This section looks for the biaxial strain in the (0001) plane that gives VInO3 (R32) a mean nearest-neighbour distance of 2.065 Å, allowing a tolerance of 0.002 Å. The calculations were carried out with PBE in the unnamed code. Only a fixed set of settings was available for the calculations, namely 0, +1.2, +2.4 and +3.6 %, so the answer has to be one of these.

Starting at 0 % gives a value of 2.054 Å. It is known that stretching a crystal usually moves its atoms apart. As the result up to this point was too low, this pointed towards +1.2 %, which gave 2.062 Å. Moving in the same direction but further, to +2.4 %, gives 2.070 Å. Although 2.065 Å falls between the results for the adjacent settings +1.2 % and +2.4 %, neither result is within the tolerance, so no suitable setting was found. The best available is +1.2 %, which gives 2.062 Å. A linear estimate between the two places the target at about +1.7 %.